The question here is which share of Ga replaced by In gives GaAs (zinc blende) a Poisson's ratio of 0.2807, within 0.0020. I calculated it with MACE-MPA-0 in MACE. I have 0, 25, 50, 75 and 100 % to choose from when setting up runs, and nothing in between.

I began with 50 % and got 0.3074.

Too high so far. With only one point the direction is unclear, so the second run is at 25 %, giving 0.3049.

Right direction, not far enough yet. Next is 0 %, giving 0.2806.

This lies within the tolerance, which ends the search after three runs.

Interpolated between runs, 0.2807 falls at roughly 0.1 %.